Which biaxial strain in the (001) plane brings HfO2 (I4_1/amd) to the set band gap

Target: a band gap of 4.338 eV for HfO2 (I4_1/amd), within 0.010 eV, to be reached by adjusting the biaxial strain in the (001) plane. Runs use PBEsol in VASP 6.6.1. Calculations are available at -1, -0.5, 0, +0.5 and +1 % and at no other settings.

A first calculation at 0 % yields 4.389 eV. The result lies above the target, so a second run at +0.5 % is needed to find the direction. It gives 4.331 eV. Close enough to 4.338 eV, and the search stops here. Between the runs, exactly 4.338 eV corresponds to about +0.440 %.